**A crystal with a set electron affinity, sought among films with (11-20) faces**

Which of 13 films with (11-20) faces has an electron affinity of 3.13 eV, to within 0.10 eV? To answer this, the electron affinity is calculated for one candidate at a time, with LDA in VASP. The geometries were not relaxed with the method used here but beforehand with PBEsol. For each candidate, the band gap is already known from previous calculations. These values are collected below.

| candidate | crystal structure | film | band gap (eV) |
|---|---|---|---|
| Ca2SbCl(11-20) | P3m1 | 11.4 Å | 1.103 |
| AlGaInAs3(11-20) | P3m1 | 8.2 Å | 1.020 |
| Rb2K3Bi5S10(11-20) | – | 10 Å, Rb at the surface | 1.157 |
| ZnGeN2(11-20) | R3m | 9.5 Å | 0.365 |
| MgSiN2(11-20) | P3m1 | 10.8 Å | 1.667 |
| CuScO2(11-20) | – | 10 Å, Sc at the surface | 2.286 |
| AlBN2(11-20) | P3m1 | 4.3 Å | 1.787 |
| Y2SO2(11-20) | P-3m1 | 7.5 Å | 2.453 |
| Al3AsP2(11-20) | P3m1 | 3.9 Å | 2.043 |
| NaBiS2(11-20) | R-3m | 6.0 Å | 0.447 |
| AsP(11-20) | R3m | 5.4 Å | 0.252 |
| TiSiC2(11-20) | P3m1 | 9.7 Å | 0.898 |
| Ga2SbAs(11-20) | R3m | 4.2 Å | 1.121 |

Since earlier results for films with (11-20) faces show the electron affinity mostly to be smaller when the band gap is larger, the candidates are chosen with this in mind. For the first candidate, CuScO2(11-20), the electron affinity comes out at 2.38 eV. That is too low, so the next candidate is a crystal with a smaller band gap: MgSiN2(11-20), whose band gap is 1.667 eV. It gives 3.18 eV. This crystal meets the requirement, and the search is complete.